The task is to find which of 12 films that contain silicon has a work function of 4.414 eV, within 0.060 eV. The work function is calculated for one candidate at a time with PBE in VASP 6.6.1.

The table below lists the mean nearest-neighbour distance of the candidates, taken from previous calculations.

| candidate | crystal structure | film | mean nearest-neighbour distance (Å) |
|---|---|---|---|
| TiSi(100) | Pnma | 9.8 Å | 2.4624 |
| Co2PtRuSi4(100) | – | 9 Å, Pt at the surface | 2.3289 |
| WMoSi4(110) | C2/m | 6.0 Å | 2.5372 |
| W2MoSi6(100) | Fmmm | 6.8 Å | 2.5507 |
| Co2Si(010) | Pnma | 5.6 Å | 2.3112 |
| ZrSiGe(010) | Fdd2 | 6.8 Å | 2.6369 |
| ZrCuSiAs(100) | P4/nmm | 5.5 Å | 2.5437 |
| Co2NiSi6(100) | I4/mmm | 7.6 Å | 2.3148 |
| AlW2Si3(110) | P4mm | 6.9 Å | 2.5786 |
| TiNiSi2(100) | Pmn2_1 | 7.6 Å | 2.4028 |
| VFeCoSi(110) | F-43m | 6.0 Å | 2.3729 |
| CoIrSiGe(001) | P2_1 | 4.8 Å | 2.3202 |

In earlier work on films that contain silicon, crystals with a larger mean nearest-neighbour distance have mostly shown a smaller work function. The next candidate is chosen with this in mind. The search began with Co2Si(010). Its work function came out as 4.836 eV. The result exceeds the target. The next candidate is therefore TiNiSi2(100), whose mean nearest-neighbour distance is larger at 2.4028 Å. Its result was 4.294 eV. Drawing a straight line through the previous two results pointed to a mean nearest-neighbour distance of about 2.3825 Å. Among those left, VFeCoSi(110) (2.3729 Å) was closest. Its result was 4.595 eV. After three runs, no crystal meeting the condition has been found. The results and the search rule together place the mean nearest-neighbour distance of the wanted crystal between 2.3729 Å and 2.4028 Å, a range that no remaining candidate occupies. Nearest to the target of 4.414 eV was TiNiSi2(100), with 4.294 eV.